For YB2 (P6/mmm), the pressure is varied until the mean nearest-neighbour distance comes within 0.0020 Å of 2.1289 Å. All runs use r2SCAN in VASP 6.6.1. The choice of setting is limited to 0, 4, 8 and 12 GPa.

At 8 GPa, the first result is 2.1426 Å. So far the result is too high. Since pressure usually brings the atoms closer together, the search moves to 12 GPa. The value there is 2.1285 Å. The search ends here, after two runs. The result is within the tolerance. The setting for exactly 2.1289 Å is about 11.89 GPa, by interpolation between runs.